### Locating a required linear thermal expansion coefficient at 300 K among crystals that contain palladium

The question is which of 13 crystals that contain palladium reaches a linear thermal expansion coefficient at 300 K of 11.8 ×10⁻⁶/K to within 0.2 ×10⁻⁶/K. Candidates are calculated one after another with PET-OMAD-S in UPET.

For each candidate, the bulk modulus is already available from previous calculations, as follows.

```
candidate	structure	bulk modulus (GPa)
Ca2CdPd2	Immm	65
PdPt3As8	R-3	136
In3Pd2	P-3m1	101
AgPd	P4/mmm	148
ScPd2Sn	Heusler	128
Be5Pd	F-43m	146
HfInPd2	Heusler	151
Hg2Pd	P4/mmm	83
TiPd3	Cu3Au type	189
LiPd	WC type	92
BaPdAs	P-6m2	61
TlPd3	I4/mmm	155
MgAgPdSn	F-43m	98
```

Within crystals that contain palladium, the bulk modulus and the linear thermal expansion coefficient at 300 K have so far tended to move in opposite directions, those with a higher bulk modulus mostly having a smaller linear thermal expansion coefficient at 300 K. This informs the selection.

The search starts with In3Pd2, which gives 15.3 ×10⁻⁶/K.

This is too high, so a crystal with a higher bulk modulus is taken next: Be5Pd, with 146 GPa. It gives 11.9 ×10⁻⁶/K.

Be5Pd meets the target of 11.8 ×10⁻⁶/K with 11.9 ×10⁻⁶/K, after two runs.